### Mean nearest-neighbour distance across crystals that contain indium: searching for a target value

The question is which of 10 crystals that contain indium has a mean nearest-neighbour distance of 2.474 Å, within 0.030 Å. The mean nearest-neighbour distance is calculated with SCAN in VASP 6.6.1, one candidate at a time.

The mean atomic mass is already known for every candidate, as listed below.

```
candidate,structure,mean atomic mass (u)
ScIn3O6,Cm,48.5
In2HgTe4,I-42m,134.4
In2AsP,P-4m2,83.9
In4Au3Sn2,P-3m1,143.1
In2SbP,P-4m2,95.6
GaInSb2,P-4m2,107.0
AlInO3,I4/mcm,38.0
GaIn3As3N,Pm,81.6
AlIn2N3,I-4m2,49.8
YGa3InN5,Imm2,48.3
```

Among crystals that contain indium, a higher mean atomic mass has mostly gone together with a larger mean nearest-neighbour distance in earlier results, and we can use that to pick candidates. For AlInO3, the first one tried, the mean nearest-neighbour distance is 1.932 Å. Too low. A higher mean atomic mass should help, so In2SbP is next, with a mean atomic mass of 95.6 u, and it gives 2.646 Å. A straight line through the last two results puts the target at a mean atomic mass of about 81.7 u. Of the remaining candidates, GaIn3As3N comes nearest (81.6 u), and it gives 2.317 Å. A linear estimate from the last two results suggests a mean atomic mass of about 88.3 u. Among those left, In2AsP is closest with 83.9 u. Its result is 2.581 Å. So the search ends without a hit. Going by the results so far and the rule that guided the search, the crystal we want should have a mean atomic mass between 81.6 u and 83.9 u, but none of the candidates left untried falls in that window. The closest we got was In2AsP's, at 2.581 Å, after four runs.